Finding the biaxial strain in the (001) plane that gives ScNbO4 (P2/c) a chosen strain normal to the plane

The question is this. At what biaxial strain in the (001) plane does the strain normal to the plane of ScNbO4 (P2/c) reach −1.21 %, within 0.20 %? We answer it with PET-OMAD-S calculations in UPET 0.3.1. Bear in mind that the runs are limited to -2, -1, +1 and +2 %.

A first calculation at −1 % gives 0.82 %.

So far the value is too high. Since a crystal that is stretched in a plane usually gets thinner across it, the search moves to +2 %. The result is −1.68 %.

A linear estimate from the last two points puts the target near +1.4 %. We run at +1 %, the closest setting on offer, and get −0.83 %.

The target of −1.21 % lies between the results for +1 % and +2 %. These are neighbouring settings. Neither result is within the tolerance. The closest is +1 %, at −0.83 %. A straight line between the two reaches the target at about +1.4 %.